Finding the share of Cd replaced by Hg at which Cd4Te3Se (Cm) reaches the wanted density

The question was what share of Cd replaced by Hg brings the density of Cd4Te3Se (Cm) to 5.75 g/cm³, give or take 0.10 g/cm³. I searched for the answer with PET-OMat-S+D3(BJ) in UPET 0.3.1. Of all the settings, only 0, 25, 50, 75 and 100 % are open to me for runs.

I began with 25 %, which gave 6.24 g/cm³.

The value was above the target. Since a single run doesn't show the direction, I made a second one at 0 %, which gave 5.71 g/cm³.

That falls within the tolerance, so I did not need further runs. It took two runs in all.